# Screening films that contain nitrogen by work function

The search covers 10 films that contain nitrogen and looks for a work function of 3.556 eV ± 0.100 eV. Each candidate gets its own PBEsol calculation in CP2K.

The table lists the mean nearest-neighbour distance of every candidate, taken from earlier calculations.

| candidate | crystal structure | film | mean nearest-neighbour distance (Å) |
|---|---|---|---|
| LaNiBN(001) | P4/nmm | 22.4 Å | 1.901 |
| Ba4Ca6N5(11-20) | – | 9 Å, Ba at the surface | 2.357 |
| NbN(10-10) | NiAs type | 7.7 Å | 2.150 |
| HfN(001) | rock salt | 6.7 Å | 2.184 |
| Ti2CN(110) | P4/mmm | 8.5 Å | 2.060 |
| Ta2WN3(11-20) | – | 9 Å, W at the surface | 2.128 |
| WN(10-10) | wurtzite | 5.0 Å | 1.908 |
| YAl2N3(10-10) | P-3m1 | 5.4 Å | 1.899 |
| Nb2CN(10-10) | P-3m1 | 10.4 Å | 2.167 |
| TaN(11-20) | – | 9 Å, Ta at the surface | 2.140 |

In films that contain nitrogen, a larger mean nearest-neighbour distance usually comes with a smaller work function, according to earlier results. The search relies on this.

The search begins with HfN(001), whose work function is 2.232 eV.

The value is too low. Next comes Ti2CN(110), with a smaller mean nearest-neighbour distance of 2.060 Å, and it gives 3.693 eV.

The value is too high. Next comes Ta2WN3(11-20), with a larger mean nearest-neighbour distance of 2.128 Å, and it gives 4.828 eV.

The result for Ta2WN3(11-20) breaks the expected trend and moves away from the target, so more than the mean nearest-neighbour distance counts. Since the value is too high, we choose Nb2CN(10-10), whose mean nearest-neighbour distance is larger at 2.167 Å. Its result is 3.554 eV.

This crystal is the one the search looks for, and the search ends after four runs.